Search over share of O replaced by S for a set density in CdO (rock salt)

This entry looks for the share of O replaced by S at which CdO (rock salt) has a density of 6.4 g/cm³, within 0.1 g/cm³. The runs use PBEsol in VASP. Only 0, 25, 50, 75 and 100 % can be used as settings.

The search starts at 50 %. The result there is 6.8 g/cm³. The value is above the target. A second run at 25 % is needed to find the direction. It gives 7.4 g/cm³. By a straight line through the last two results, the target lies at about 67 %. 75 % is the nearest setting that can be used. It gives 6.4 g/cm³. This is within the tolerance of the target. The search ends.

All runs described above are listed below in the order they were made.

```
share replaced (%),density (g/cm³)
50,6.8
25,7.4
75,6.4
```